Suppose we need a Drude plasma energy of 3.561 eV, within 0.200 eV, and have 12 crystals that contain tungsten to choose from. Using PBE in VASP, we calculate the Drude plasma energy of one candidate after another.

The table below lists the Fermi velocity of every candidate, taken from earlier calculations.

```
candidate         mean Fermi velocity (×10⁵ m/s)
W2Mo (P-3m1)                                7.56
NbWCN (P3m1)                                3.81
VWC2 (P-6m2)                                4.60
WSiC2 (P-4m2)                               3.91
TaWN (P3m1)                                 6.01
ZrWGe2 (P-6m2)                              3.64
NbW (CsCl type)                             7.75
CoAgW2 (Pmmm)                               3.36
TiAlWMo (F-43m)                             2.41
CuIrW2 (Pmm2)                               3.96
TiW2 (I4/mmm)                               4.23
NbWMo2 (Heusler)                            6.99
```

We can use a trend from earlier results: in crystals that contain tungsten, a higher Fermi velocity usually comes with a higher Drude plasma energy. The first candidate is VWC2, with a Drude plasma energy of 5.479 eV. To come down, we choose TiAlWMo, whose Fermi velocity is lower, at 2.41 ×10⁵ m/s. Its result is 3.543 eV. This crystal meets the target within the tolerance, and the search ends after two runs.